# Tuning the mean nearest-neighbour distance of MgCu2O4 (I4_1/a) by pressure

At which pressure does the mean nearest-neighbour distance of MgCu2O4 (I4_1/a) come to 1.8881 Å, within 0.0007 Å? The question is addressed by calculations with PBE, carried out in Quantum ESPRESSO. Calculations are available only at 0, 1.5, 3 and 6 GPa, so the question can be answered only for these settings.

The search begins at 0 GPa, where the result is 1.8959 Å. Given that pressure usually brings the atoms closer together, and that the present value is too high, the setting 1.5 GPa follows. Its result is 1.8919 Å. From a straight line through the latest two points, the target is expected at about 2.9 GPa. The next run therefore uses 3 GPa, the closest available setting, and yields 1.8881 Å. The result is close enough to the target value of 1.8881 Å, so the search ends after three runs.